# Searching crystals of three elements for a given shear modulus

I wanted to find, among 9 crystals of three elements, one with a shear modulus of 248 GPa give or take 8 GPa. Each candidate was calculated in turn with PBEsol in VASP.

The table below lists the mean nearest-neighbour distance of every candidate, as known from earlier calculations.

| candidate | mean nearest-neighbour distance (Å) |
|---|---|
| Hf3C2N (I4/mmm) | 2.275 |
| Zr3Si3N8 (R-3m) | 1.970 |
| Ca2MgO3 (P-3m1) | 2.279 |
| Sr6HfO8 (Fm-3m) | 2.331 |
| Hf3NbB8 (P6/mmm) | 2.022 |
| Al2CuAu (P2/m) | 2.608 |
| CaY2Se4 (spinel) | 2.805 |
| TiTa2C3 (Immm) | 2.187 |
| AlInO3 (R3m) | 1.939 |

Among crystals of three elements, a larger mean nearest-neighbour distance has mostly gone with a lower shear modulus in earlier results. I relied on that when picking candidates.

I started with CaY2Se4, which gives 9 GPa. The value is too low, so Hf3NbB8 is tried next for its smaller mean nearest-neighbour distance of 2.022 Å. It gives 243 GPa. This crystal is the one I was searching for.